This search looks for the biaxial strain in its plane that gives CeTe3 (single layer) a film height of 8.84 Å ± 0.01 Å. The runs are made with LDA in GPAW. Runs are possible only at -2, -1, 0, +1 and +2 %.

At -1 %, the first calculation gives 8.96 Å. This is above the target. To learn which way to go, a second run is made at 0 %. It gives 8.90 Å. By a straight line through the last two results, the target lies at about +1.0 %. The nearest setting available is +1 %. There the result is 8.84 Å. This is within the tolerance. The search ends.

Each run above appears in the table below. The rows follow the order of the runs.

| strain (%) | height (Å) |
|---|---|
| -1 | 8.96 |
| 0 | 8.90 |
| 1 | 8.84 |